At which thickness of a film with (001) faces does the mean nearest-neighbour distance of Pd (fcc) come to 2.7739 Å, within 0.0006 Å? Calculations with PBE, carried out in VASP, are used to answer this. Calculations can be carried out only at the following settings: 5.9, 9.8, 13.8 and 17.7 Å.

A first run is made at 9.8 Å. It gives 2.7680 Å.

The result lies below the target, and one run alone does not indicate the direction of change. A second run at 17.7 Å gives 2.7762 Å.

With the target bracketed by the runs at 9.8 Å and 17.7 Å, the next setting is 13.8 Å, which lies in between. It yields 2.7739 Å.

This is within the tolerance, and the search ends here.